The task is to find the biaxial strain in the (0001) plane at which the volume per atom of CuAu2Sn3 (P6_3/mmc) reaches 21.055 Å³, within 0.030 Å³. PBEsol calculations in VASP provide the answer. We can run calculations only at -2.25, -1.5, -0.75 and 0 %.

Starting at −2.25 %, the result is 20.474 Å³.

The current result is too low, and stretching a crystal usually gives it more volume. The search therefore tries −0.75 % next and obtains 20.844 Å³.

The straight line through the two latest runs hits the target at about +0.11 %. We take 0 %, the nearest setting, and obtain 21.050 Å³.

This lies within the tolerance around the target of 21.055 Å³, so the search stops after three runs.

All runs described so far appear in the table below in the order they were made.

```
strain (%),volume per atom (Å³)
-2.25,20.474
-0.75,20.844
0,21.050
```